Setting the band gap of LaYAl2O6 (I-42m) by adjusting the biaxial strain in the (001) plane

The band gap of LaYAl2O6 (I-42m) should come to 3.77 eV, within 0.01 eV. Runs with PBEsol in Quantum ESPRESSO search for the biaxial strain in the (001) plane that gives it. We can run at 0, +0.8, +1.6 and +2.4 % only.

The first run, at 0 %, gives 3.62 eV. The opening run took the outermost setting and fell short of the target. This leaves a single direction open. Moving to +1.6 % gives 3.74 eV. Still short of the target, the search goes further to +2.4 %: 3.77 eV. That is close enough to the target of 3.77 eV, and the search stops after three runs.

All runs described above, in the order they were made:

```
strain (%)  band gap (eV)
0                    3.62
1.6                  3.74
2.4                  3.77
```